Which biaxial strain in the (110) plane gives TiO2 (I4_1/amd) the wanted strain normal to the plane

The task is to find the biaxial strain in the (110) plane that brings the strain normal to the plane of TiO2 (I4_1/amd) to −1.0 % within 0.1 %. I use Buckingham in LAMMPS for each run. I can only carry out calculations at -1, -0.5, +0.5 and +1 % and at no other setting.

A first run at −1 % yields 1.0 %. +0.5 % is the next setting I try, because the value is too high and a crystal that is stretched in a plane usually gets thinner across it. It yields −0.5 %.

A linear estimate from the last two runs puts the target at about +1.00 %. I use the nearest setting, +1 %, and obtain −1.0 %. With this I have met the target of −1.0 % after three runs.